# Finding the biaxial strain in the (111) plane that gives Fe3Ni (Cu3Au type) a chosen net spin moment per atom

The aim here is to find the biaxial strain in the (111) plane that gives Fe3Ni (Cu3Au type) a net spin moment per atom of 1.28 μB, within 0.01 μB. All runs use PBE, in GPAW 26.7.0. These calculations start from structures relaxed with PBEsol. The calculations cover only the settings -3.6, -2.4, -1.2 and 0 %.

The search starts at 0 %. This gives 1.54 μB. Too high a result at the end of the range leaves only one direction open. The first run gave such a result. The next run therefore uses −2.4 %. It yields 1.35 μB.

A straight line through the last two points crosses the target at about −3.3 %. The run at −3.6 %, the nearest setting, gives 1.27 μB. This is within the tolerance. The search ends here.